**The density of crystals that contain antimony and the search for a target value**

Which of 8 crystals that contain antimony has a density of 5.0 g/cm³, within 0.2 g/cm³? The density is calculated with SevenNet-0 in SevenNet 0.13.0, one candidate at a time. The table gives the known mean atomic mass for every candidate.

\begin{tabular}{lrr}
\hline
candidate & structure & mean atomic mass (u) \\
\hline
Ga2SbP3 & I-4m2 & 59.02 \\
Al2SbP & R3m & 51.67 \\
Na2CuSbO4 & P-6m2 & 36.91 \\
Lu2GaPt8Sb & R3m & 175.17 \\
Ga2SbP & R3m & 73.05 \\
LuBiSb & C2 & 168.57 \\
TaSb3O8F4 & Fmmm & 46.89 \\
PdSb3 & Im-3 & 117.93 \\
\hline
\end{tabular}

For crystals that contain antimony, earlier results link a higher mean atomic mass mostly to a higher density. The next candidate is picked accordingly. The first run, for Ga2SbP3, gives 4.2 g/cm³. The result is too low. Ga2SbP, with the higher mean atomic mass of 73.05 u, follows and gives 4.9 g/cm³. Ga2SbP gives 4.9 g/cm³ and meets the target. Total: two runs.